### A target formation energy among crystals that contain bismuth

Which of the 15 crystals that contain bismuth has a formation energy of −2.304 eV/atom, within 0.090 eV/atom, is found by calculating candidates in turn with SevenNet-0+D3(BJ) in SevenNet. The mean atomic mass is already known for each candidate and is listed below.

```
candidate      structure  mean atomic mass (u)
BiBr3               C2/m                   112
LaScBi2O6             R3                    70
LaGd3Pt4Bi4        P-43m                   186
TaInBiSbO8            Cm                    63
InBi2SbTe4S2          Pm                   123
ScBi2SbTe4Se2         Pm                   125
Bi5SbTe6            P3m1                   161
NaSr3BiO6           R-3c                    54
Bi4Te4SeS           P2/m                   146
PrBiSe2Cl2          P4mm                    96
Bi2SeO2           I4/mmm                   106
In4BiSb3           P-4m2                   129
Ca12Bi2Sb3PO3       Fmm2                    64
BiSbTeSe2           P2/m                   123
AuBiAsI              R3m                   152
```

Earlier results for crystals that contain bismuth show that those with a higher mean atomic mass mostly have a higher formation energy. This guides the choice of the next candidate.

LaGd3Pt4Bi4 is calculated first and gives −1.021 eV/atom. To lower the result, ScBi2SbTe4Se2 is taken next, with a lower mean atomic mass of 125 u. It gives −0.504 eV/atom. Against expectation, ScBi2SbTe4Se2 moved the result away from the target. The mean atomic mass alone does not determine the outcome. The search goes on. To lower the result, NaSr3BiO6 is taken next, with a lower mean atomic mass of 54 u. It gives −2.272 eV/atom. NaSr3BiO6 meets the target with −2.272 eV/atom, after three runs.